I looked for the share of Pb replaced by Sr at which the Young's modulus of PbS (rock salt) hits 75.39 GPa (tolerance 0.70 GPa), using PET-OMAD-S in UPET 0.3.1. Runs are only available at 0, 25, 75 and 100 %.

The first run, at 25 %, gives 69.70 GPa. Too low. With one point the direction is unclear, so a second run at 75 % gives 75.69 GPa. That is close enough, so the search stops after two runs.